The aim is to identify, among 12 crystals of space group C2/m, one whose maximum zone-centre phonon frequency without LO shift equals 224.83 cm⁻¹ within 7.00 cm⁻¹. Each candidate is calculated separately in UPET 0.3.1 using PET-MAD-S 1.6+D3(BJ). The table below shows the volume per atom of each candidate, as obtained in earlier calculations.

```
candidate    volume per atom (Å³)
Sn2Se3S                      25.4
Sb4Te5Se                     31.9
HfPtS4                       20.6
Bi6Te3Se4S2                  30.1
Sr2TaInN4                    13.9
Li2InBiS4                    19.6
Hf4TiSe10                    24.5
Bi2Sb2Te5Se                  33.0
Nb2Sn3S10                    22.1
CdHgCl4                      25.2
ScAuCl4                      24.9
Sb2Te2Se                     30.8
```

For crystals of space group C2/m, previous results show a tendency for the maximum zone-centre phonon frequency without LO shift to be lower where the volume per atom is larger. This is used to guide the search.

The first candidate is Nb2Sn3S10, whose maximum zone-centre phonon frequency without LO shift comes out as 361.69 cm⁻¹.

Too high, so Sn2Se3S is tried next, with a larger volume per atom of 25.4 Å³. Its result is 303.13 cm⁻¹.

The straight line defined by the last two results meets the target at a volume per atom of approximately 29.8 Å³. The next calculation is therefore for Bi6Te3Se4S2, whose volume per atom of 30.1 Å³ is the closest available, and it gives 223.48 cm⁻¹.

This lies within the tolerance around the target of 224.83 cm⁻¹, so this crystal is the one sought. The search required three runs.